**Setting the band gap of HgS (P3_221) through the choice of biaxial strain in the (11-20) plane**

We look for the biaxial strain in the (11-20) plane that brings the band gap of HgS (P3_221) to 2.563 eV, to within 0.006 eV, with r2SCANh calculations run in VASP 6.6.1. Geometries come from an earlier relaxation with HSE06+D3. The available settings are -1.5, -0.75, 0, +0.75 and +1.5 %, and no others.

Starting point: +0.75 %, giving 2.545 eV. Since one run cannot tell which way raises the value, the next run is at 0 %, giving 2.519 eV. A linear estimate based on the last two runs gives about +1.27 %. The closest setting available is +1.5 %, with 2.565 eV. That meets the target 2.563 eV within the tolerance. Search complete after three runs.